The target is a longitudinal speed of sound of 6.265 km/s, with a tolerance of 0.100 km/s, and the candidates are 10 crystals of space group P-62m. Their longitudinal speed of sound is calculated one by one with MACE-MPA-0 in MACE. The following table collects the volume per atom of every candidate, taken from earlier calculations.

| candidate | volume per atom (Å³) |
|---|---|
| NbPdSi | 14.997 |
| TiTaGe | 16.104 |
| TiNiSi | 13.185 |
| LaInPt | 24.324 |
| ZrTi5O6 | 10.623 |
| Ti3Ni3Si2Ge | 13.523 |
| LaRhSb | 23.289 |
| Zr3Al3Cu2Pt | 17.268 |
| Ni6SiGe2 | 11.621 |
| Nb6As5P | 17.164 |

Earlier results suggest a useful rule for crystals of space group P-62m: where the volume per atom is larger, the longitudinal speed of sound is mostly lower. The search followed this rule in choosing candidates.

1. For TiTaGe, the first candidate, the longitudinal speed of sound is 5.601 km/s.
2. The value falls short of the target, and the search therefore moves to a smaller volume per atom. For Ti3Ni3Si2Ge, with a volume per atom of 13.523 Å³, the result is 6.324 km/s.

This crystal therefore meets the target of 6.265 km/s, and no further candidates need to be examined.